Which of the crystals of three elements has the wanted mean nearest-neighbour distance

Question: which of 15 crystals of three elements has a mean nearest-neighbour distance of 3.056 Å, within 0.030 Å? The mean nearest-neighbour distance is calculated with PBEsol in Quantum ESPRESSO 7.5, one candidate at a time. For every candidate, the mean atomic mass is already known. It is listed below.

| candidate | mean atomic mass (u) |
|---|---|
| Nb3SbO10 (Cm) | 40.03 |
| Ga3NiRu2 (P-3m1) | 78.33 |
| PdPtTe4 (P2_1/c) | 135.32 |
| Ga2PN (Ima2) | 46.11 |
| Ti6CN5 (P2/m) | 30.77 |
| Ba2ClF3 (Pn-3m) | 61.18 |
| Ti3VSi8 (Pmm2) | 34.94 |
| ZrTiGe2 (Pmma) | 71.09 |
| Y2Cd3Pb3 (P-6m2) | 142.08 |
| Ta2VC3 (Immm) | 74.81 |
| Ti2CN (P4/mmm) | 30.44 |
| Fe2CoPd5 (P4/mmm) | 87.84 |
| ScBAs2 (P3m1) | 51.40 |
| Li2PtF6 (P4_2/mnm) | 35.88 |
| KFeF3 (P4/mmm) | 30.39 |

The choice follows a trend seen in earlier results for crystals of three elements. There, a higher mean atomic mass mostly means a larger mean nearest-neighbour distance. The search starts with Ga3NiRu2. The result is 2.527 Å. This is too low. The next candidate is PdPtTe4, whose mean atomic mass is higher, at 135.32 u. It gives 2.713 Å. Below the target. A higher mean atomic mass is needed, so Y2Cd3Pb3 comes next, with 142.08 u. Its result is 3.055 Å. That matches 3.056 Å. Search done after three runs.